Suppose we want the effective electron mass of WS2 (single layer) to be 0.650 mₑ, within 0.020 mₑ. At which biaxial strain in its plane does this happen? We find out through calculations with GLLB-SC, run in GPAW. The geometry of each crystal was taken from a previous relaxation, which used PBEsol as its method. Only -1, -0.5, 0, +0.5 and +1 % are available as settings for the runs, and any answer must be chosen from among them.

A first run at 0 % gives us 0.305 mₑ. The value falls short of the target, but we need a second point to see the trend. At -0.5 % we obtain 0.316 mₑ.

The value moved toward the target without reaching it, so we take a further step to -1 %. The result is 0.637 mₑ. The result lies within the tolerance, which means the search is finished. Reaching 0.650 mₑ took three runs.

For reference, here are all of these runs again, in the order they were made.

```
strain (%),electron mass (mₑ)
0,0.305
-0.5,0.316
-1,0.637
```